## Crystals that contain titanium screened by mean nearest-neighbour distance

Which of 11 crystals that contain titanium has a mean nearest-neighbour distance of 1.90 Å, within 0.02 Å? We calculate the mean nearest-neighbour distance with WC in SIESTA, one candidate at a time.

We already have the mean atomic mass for each crystal, as follows.

| candidate | structure | mean atomic mass (u) |
|---|---|---|
| TiSiGe | C2/c | 49.5 |
| Ti3GeO8 | Immm | 28.7 |
| TiCuS2 | P-3m1 | 43.9 |
| Hf2Ti3N5 | C2/m | 57.1 |
| Ti3Se2O4 | C2 | 40.6 |
| Ti4Mo3N7 | C2/m | 41.2 |
| ZrTiPb2O6 | R3m | 64.9 |
| Zr2TiNbO8 | I-4 | 37.6 |
| TiO2 | P4_2/nmc | 26.6 |
| TiAlNi2 | Heusler | 48.1 |
| HfTiMoN3 | P3m1 | 60.7 |

Among crystals that contain titanium, a higher mean atomic mass has mostly gone with a larger mean nearest-neighbour distance in earlier results. This guides which candidate to try next. We start with Hf2Ti3N5, which gives 2.14 Å. Because the last result is too high, the next choice is TiCuS2, a crystal with a lower mean atomic mass (43.9 u). It gives 2.45 Å. The result for TiCuS2 moved away from the target, against the rule of thumb, so the mean atomic mass is not the only factor. We continue the search. Since the result is above the target, the next candidate should have a lower mean atomic mass. We choose TiO2 (26.6 u), which gives 1.90 Å. This matches the target of 1.90 Å within the tolerance, so this crystal is the one we were looking for, found after three runs.